Task: find the pressure at which the density of SnBi2Te4 (I-4m2) reaches 7.130 g/cm³, within 0.030 g/cm³. Calculations with PBE in CP2K 2026.2. Runs are available only at 0, 1, 2, 3 and 4 GPa.

Initial setting 0 GPa, result 6.769 g/cm³. Because pressure raises the density, a value that is too low calls for a step toward 1 GPa. Run at 1 GPa: 6.957 g/cm³. Estimate by straight line: 1.9 GPa. Next run at 2 GPa: 7.129 g/cm³. This is within the tolerance around the target of 7.130 g/cm³, so the search ends here after three runs.